### Locating the pressure at which BN (P-6m2) attains a target density

The question addressed is which pressure brings the density of BN (P-6m2) to 2.58 g/cm³, within 0.01 g/cm³. Answers are obtained from rev-vdW-DF2 calculations carried out in Quantum ESPRESSO. Within this study, a crystal can be evaluated at 0, 1.5, 3 and 6 GPa only.

At 0 GPa, the initial calculation yields 2.31 g/cm³.

So far the value is too low. It is known that pressure raises the density. The search therefore moves to 1.5 GPa, and the result is 2.40 g/cm³.

The previous step went the right way without going far enough. A run at 3 GPa, beyond it, yields 2.47 g/cm³.

According to a linear estimate based on the last two runs, the target should be met at about 5.4 GPa. At 6 GPa, the nearest setting that can be used, the result is 2.58 g/cm³.

The result lies within the tolerance, so the search is concluded.